### Crystals of three elements: identification of a crystal with a specified shear modulus

Target: a shear modulus of 18.18 GPa within 1.00 GPa, among 8 crystals of three elements. Each candidate was calculated individually with RPBE using the unnamed plane-wave code.

Earlier calculations give the following values of the mean nearest-neighbour distance for the candidates.

| candidate | structure | mean nearest-neighbour distance (Å) |
|---|---|---|
| Al2NiRu | P4/mmm | 2.5767 |
| Mg3GaC | Pm-3m | 2.4131 |
| Mg3GaP | Pm-3m | 2.6716 |
| CdHg2Te3 | P3m1 | 2.9176 |
| ZrTiH2 | Pmmm | 1.9417 |
| CdHg2Se3 | P3m1 | 2.7379 |
| CdHg2S3 | P3m1 | 2.6181 |
| Mg3GaN | Pm-3m | 2.3520 |

Within crystals of three elements, earlier results link a larger mean nearest-neighbour distance to a lower shear modulus in most cases. The candidates were chosen on this basis.

The search starts with ZrTiH2, which gives 29.79 GPa. Too high. Moving to a larger mean nearest-neighbour distance, the next candidate is Mg3GaN (2.3520 Å), which yields 48.67 GPa. Mg3GaN moved the result away from the target. The mean nearest-neighbour distance thus does not fully govern the outcome, and the search was continued. Since the value exceeds the target, Mg3GaP was taken next because of its larger mean nearest-neighbour distance of 2.6716 Å. The result is 18.31 GPa. This crystal is the one sought, and the search ends after three runs.